**Finding a target mean nearest-neighbour distance among crystals of space group C2/m that contain platinum**

This entry follows a search among 11 crystals of space group C2/m that contain platinum for a mean nearest-neighbour distance of 2.4996 Å, to within 0.0100 Å. Each candidate was calculated in turn with EAM in LAMMPS 22 Jul 2025.

We already know the mean atomic mass for all candidates, as shown below.

```
candidate   mean atomic mass (u)
Au3Pt                      196.5
Co2NiPdPt2                 112.2
Ni7Pt                       75.7
Al2Cu2Pt                    75.2
CoNi2Pt                     92.8
Fe4Co2NiPt                  74.4
Fe9CoPt2                    79.3
CoNi2Pt3                   126.9
Co2PdPt                    104.8
Co3Pt2                     113.4
PdPt4                      177.3
```

For crystals of space group C2/m that contain platinum, previous calculations suggest a simple rule: where the mean atomic mass is higher, the mean nearest-neighbour distance is mostly larger. The next candidate is picked accordingly.

1. The search begins with Co2PdPt, which gives 2.6137 Å.
2. Since the value is too high, the next candidate should have a lower mean atomic mass. That is Al2Cu2Pt, at 75.2 u, and it yields 2.6305 Å.
3. Contrary to the rule of thumb, Al2Cu2Pt took the value further from the target. The mean atomic mass is evidently not the only factor, so the search carries on. Since the value is too high, the next candidate should have a lower mean atomic mass. That is Fe4Co2NiPt, at 74.4 u, and it yields 2.5022 Å.

This crystal is the one we were looking for, so the search stops here.